This search seeks the biaxial strain in the (010) plane for which ScTi3C4 (Cmmm) has a strain normal to the plane of 1.41 %, with a tolerance of 0.10 %. Each run is a PET-MAD-S 1.6 calculation performed in UPET 0.3.1. Calculations are available only at the following settings: -3, -1.5, +1.5 and +3 %.

At +3 %, the initial calculation yields −1.29 %.

The result up to this point is too low. Given that a crystal that is stretched in a plane usually gets thinner across it, the setting +1.5 % is examined next. It gives −0.66 %.

Drawing a straight line through the two most recent points, one expects the target at roughly −3.4 %. The run at −3 %, the nearest available setting, gives 1.46 %.

This agrees with the target of 1.41 % within the tolerance, and the search ends after three runs.